# Lattice parameter a of Ga3Sb2As (I-4m2) as a function of share of Ga replaced by Al

The question is at which share of Ga replaced by Al the lattice parameter a of Ga3Sb2As (I-4m2) comes to 4.185 Å to within 0.001 Å. It is answered by calculations with LDA in GPAW 26.7.0. The available settings are limited to 0, 16.7, 50 and 83.3 %, and each run uses one of these.

First setting: 50 %. Result: 4.193 Å. The result lies above the target. A single run cannot indicate the direction of change, so a second is made at 83.3 %, returning 4.201 Å. The last two runs, joined by a straight line, place the target at about 17 %. At 16.7 %, the nearest setting available, the result is 4.185 Å. This meets the target of 4.185 Å within the tolerance, and the search stops here.

For reference, the complete set of runs is given below in the order of execution.

```
share replaced (%)  a (Å)
50                  4.193
83.3                4.201
16.7                4.185
```